## Search among crystals that contain oxygen for a target band gap

The aim is to find, among 11 crystals that contain oxygen, one with a band gap of 5.181 eV, within 0.100 eV. Candidates are calculated one at a time with BLYP in VASP 6.6.1. Before these calculations, all structures were relaxed with r2SCAN. Each candidate's mean atomic mass is known beforehand and shown in the table below.

<table>
<tr><th>candidate</th><th>mean atomic mass (u)</th></tr>
<tr><td>Ir3WO8 (Immm)</td><td>74.04</td></tr>
<tr><td>Si2N2O (Cmc2_1)</td><td>20.04</td></tr>
<tr><td>Mg2SnO4 (Imma)</td><td>33.05</td></tr>
<tr><td>MgTaNbO6 (P-42_1m)</td><td>43.79</td></tr>
<tr><td>BaHfFe2O6 (P4/mmm)</td><td>52.35</td></tr>
<tr><td>Ca2SnO4 (Imma)</td><td>37.55</td></tr>
<tr><td>KNbO3 (R3m)</td><td>36.00</td></tr>
<tr><td>ZrTi3O8 (Pm)</td><td>30.23</td></tr>
<tr><td>V3IrO8 (C2/m)</td><td>39.42</td></tr>
<tr><td>LaAl2BiO6 (R32)</td><td>49.78</td></tr>
<tr><td>Ru3WO8 (Immm)</td><td>51.25</td></tr>
</table>

For crystals that contain oxygen, earlier results indicate that the band gap is mostly smaller where the mean atomic mass is higher, which informs the choice of candidate. The first candidate is Ir3WO8, with a band gap of 0.000 eV. ZrTi3O8 follows, as its mean atomic mass of 30.23 u is lower and the last result was too low. The result is 2.929 eV. Too low. Next comes Si2N2O, whose mean atomic mass is lower at 20.04 u, and it gives 5.196 eV. This matches the target of 5.181 eV within the tolerance, and after three runs the crystal sought has been found.